## What biaxial strain in the (0001) plane brings the mean nearest-neighbour distance of Al2Ga6AsP7 (P3m1) to a target value

At what biaxial strain in the (0001) plane does Al2Ga6AsP7 (P3m1) get a mean nearest-neighbour distance of 2.4045 Å, within 0.0006 Å? Calculations with PET-OMat-S in UPET answer that. Settings other than 0, +0.75, +1.5 and +2.25 % could not be run, so only those values are covered.

First try: 0 %, which gives 2.3929 Å. Given that stretching a crystal usually moves its atoms apart and that the result is too low, +1.5 % is next. That run returned 2.4023 Å. That moved the right way but not far enough, so the next run is at +2.25 %, further on. It gives 2.4049 Å. Close enough: the result is within tolerance, and three runs were needed in total.